### Finding the strain along [100] under uniaxial stress that gives ThGeO4 (I4_1/amd) the wanted volume per atom

We're searching for the strain along [100] under uniaxial stress that gives ThGeO4 (I4_1/amd) a volume per atom of 14.117 Å³, plus or minus 0.010 Å³, by running r2SCAN+rVV10 in the unnamed plane-wave code at several settings. Runs exist for -3, -2, -1 and 0 %. Those are the only settings we can pick from.

So first we try 0 %. That gives 14.284 Å³.
The current value is too high. It is known that stretching a crystal usually gives it more volume. Following that, the next setting is -2 %, with a result of 14.119 Å³.
This is close enough to the target of 14.117 Å³, and we can stop.